### Ti3Ta3Al2C4 (P3m1): biaxial strain in the (10-10) plane required for a target in-plane stress

The in-plane stress of Ti3Ta3Al2C4 (P3m1) is to be brought to −1.7 GPa (tolerance 0.4 GPa) by varying the biaxial strain in the (10-10) plane. Each run uses PBE in VASP 6.6.1. Only the following settings are open for runs: -1, -0.5, +0.5 and +1 %.

Run 1, at +0.5 %, gives 2.0 GPa. So far the value is too high. The next run uses −1 %, chosen because more stretching needs more tensile stress. It gives −4.2 GPa.

The last two runs, joined by a straight line, put the target near −0.40 %. At −0.5 %, the nearest setting, the result is −2.0 GPa. The target was −1.7 GPa, and this result is within tolerance. Done.

The table gives every run in order of execution.

```
strain (%),in-plane stress (GPa)
0.5,2.0
-1,-4.2
-0.5,-2.0
```